# Determination of the pressure at which LaTaSi2O8 (I-4m2) attains a prescribed volume per atom

The task is to find the pressure at which the volume per atom of LaTaSi2O8 (I-4m2) reaches 11.46 Å³, within 0.02 Å³. This is answered by calculations with PBEsol in the unnamed plane-wave code. Runs are possible at 0, 2.5, 5 and 7.5 GPa, and at no intermediate or other setting.

The initial calculation at 0 GPa yields 11.74 Å³. The current value is too high. It is known that pressure lowers the volume per atom, so the search continues with 5 GPa, which yields 11.46 Å³. The target is thus met within the tolerance, and the search concludes after two runs.